The aim is to find, among 11 crystals that contain oxygen, a crystal with a density of 4.7 g/cm³, to within 0.2 g/cm³. Each candidate is calculated in turn with PET-OMAD-S in UPET. Each candidate's mean atomic mass is known in advance. The table gives it.

```
candidate   structure  mean atomic mass (u)
MgZn2O3          Imm2                    34
BaSrTi2O6       Fm-3m                    42
TiGe3O8          C2/m                    33
WSiO5            I4mm                    42
MgZn2HgO4        P3m1                    52
BaSrHfSnO6      F-43m                    62
V2GaBiO8          P-1                    42
Co2PtSnO4        C2/m                    62
HfAl2PbO6      P4/mmm                    54
NbVMo2O8         P2/m                    39
In6TeO12          R-3                    53
```

Guide for the choice: in earlier results for crystals that contain oxygen, crystals with a higher mean atomic mass have mostly had a higher density.

I start with BaSrTi2O6, which gives 5.7 g/cm³. That is too high, so I turn to a crystal with a lower mean atomic mass: MgZn2O3, at 34 u. It gives 4.7 g/cm³. It matches the target of 4.7 g/cm³, and I stop after two runs.